The aim was to find, among 11 crystals that contain nitrogen, a crystal with a maximum zone-centre phonon frequency without LO shift of 687 cm⁻¹ within 8 cm⁻¹. Calculations used MACE-MPA-0 in MACE 0.3.16, one candidate after another. The table below lists the mean nearest-neighbour distance of each candidate from earlier calculations.

| candidate | structure | mean nearest-neighbour distance (Å) |
|---|---|---|
| Sc5BN6 | R32 | 1.8731 |
| ScAl2CNO | R-3m | 1.9730 |
| Sc2InBN4 | I-4m2 | 1.8730 |
| Al2B2PN3 | Pm | 1.6921 |
| HfTiN2O | I4mm | 1.9482 |
| Pt2NCl | P-4m2 | 2.1475 |
| Al5GaAs3N3 | P3m1 | 2.0812 |
| YScInN3 | P3m1 | 2.3407 |
| WMo7N8 | P-6m2 | 2.1593 |
| AlIn2AsN2 | Imm2 | 2.0867 |
| Y6ScBN8 | P2/m | 2.2744 |

Earlier results for crystals that contain nitrogen show that those with a larger mean nearest-neighbour distance mostly have a lower maximum zone-centre phonon frequency without LO shift. We used this to guide the choice.

The first candidate is AlIn2AsN2. Its maximum zone-centre phonon frequency without LO shift is 650 cm⁻¹. To raise the result, we chose ScAl2CNO, whose mean nearest-neighbour distance is smaller (1.9730 Å). This gives 680 cm⁻¹. It is therefore the crystal we were looking for. The search took two runs.